Candidates are 13 crystals that contain aluminium. Want band gap at 1.3 eV, within 0.2 eV. RPBE in ABINIT, one at a time. Geometry came from an earlier relaxation with PBE, not with the method used here.

Candidates and their mean atomic mass, known in advance:

```
candidate                 mean atomic mass (u)
Al2AsP (P-4m2)                            40.0
Al5AuW2 (P4/mmm)                          87.4
AlNi (CsCl type)                          42.8
Sc3AlN4 (Pm-3m)                           27.2
TiAl (P4/mmm)                             37.4
YAlO3 (R-3c)                              32.8
YAlO3 (cubic perovskite)                  32.8
Nb2AlC (P6_3/mmc)                         56.2
YAlO3 (P6_3/mmc)                          32.8
AlGaCu2O4 (P-3m1)                         36.0
ScAlMgO4 (R3m)                            22.9
AlCo (CsCl type)                          43.0
AlAg (I4_1/amd)                           67.4
```

Among crystals that contain aluminium, earlier results link a higher mean atomic mass to a smaller band gap in most cases. The choice follows this.

Began with AlCo, which gives 0.0 eV.

Under target, so lower mean atomic mass next. Candidate YAlO3 (R-3c), mean atomic mass 32.8 u. Result: 5.1 eV.

Linear estimate: mean atomic mass near 40.4 u. Nearest remaining candidate is Al2AsP, at 40.0 u. Got 1.3 eV.

This is the crystal we were looking for. The search ends.